The biaxial strain in its plane at which WMoS4 (single layer) reaches the wanted minimum direct gap

The aim was a minimum direct gap of 1.71 eV for WMoS4 (single layer), within 0.01 eV, by adjusting the biaxial strain in its plane. All runs were PBE calculations in VASP 6.6.1. Bear in mind that the only settings available for runs are -1, -0.5, 0, +0.5 and +1 %.

Starting at +0.5 %, I obtained 1.66 eV.

Since the result is below the target and one run says nothing about the direction, I ran a second calculation at 0 %, which came to 1.71 eV. That falls within the tolerance, so no further runs were needed.